**A search over share of Ba replaced by Sr for a chosen band gap of BaTe (rock salt)**

To find the share of Ba replaced by Sr at which BaTe (rock salt) had a band gap of 1.51 eV, within 0.01 eV, a series of PBEsol calculations was run in VASP. Runs were possible at 0, 25, 50, 75 and 100 % and at no intermediate or further settings.

The first run, at 0 %, gave 1.45 eV. At the outermost setting the value was too low. This left the settings on one side only, and of these 50 % was taken next. It gave 1.48 eV. A linear estimate from the last two runs put the target at about 100 %, so the next run was made at the nearest available setting, 100 %. It gave 1.55 eV. Drawing a straight line through the last two results placed the target near 71 %. The closest setting available was 75 %, and it gave 1.51 eV. The result lay within the tolerance of the target, so the search for 1.51 eV was complete after four runs.